# Finding a crystal with a given elastic constant C12 among crystals of space group R-3

To find which of 10 crystals of space group R-3 reaches an elastic constant C12 of 99.12 GPa within 4.00 GPa, candidates are calculated in turn with MACE-MPA-0 in MACE. The table below gives the formation energy of each candidate, taken from earlier calculations.

```
candidate  formation energy (eV/atom)
LaMg2SbO6                      -2.570
AlCuC2O6                       -1.669
La2GaInO6                      -2.727
ScGaBi2O6                      -2.061
LaScB2Se6                      -0.881
MgSiO3                         -2.858
NiMo6Se8                       -0.421
Ca2LaIrO6                      -2.445
AlGaS3                         -0.741
LaCu3S3                        -0.889
```

In earlier results for crystals of space group R-3, candidates with a higher formation energy have mostly had a lower elastic constant C12. This is used here to narrow the choice.

The first calculation, for LaScB2Se6, yields an elastic constant C12 of 45.66 GPa. The result lies below the target, so the next choice is ScGaBi2O6, with a lower formation energy of -2.061 eV/atom. This gives 79.79 GPa. A straight line through the last two results puts the target at a formation energy of about -2.729 eV/atom. Of the candidates left, La2GaInO6 (-2.727 eV/atom) comes nearest, and it gave 141.14 GPa. Joining the last two results with a straight line points to a formation energy of about -2.271 eV/atom. Among those still untried, Ca2LaIrO6 (-2.445 eV/atom) is nearest, and its result is 99.25 GPa. That value is close enough to the target of 99.12 GPa, so this crystal is the one sought.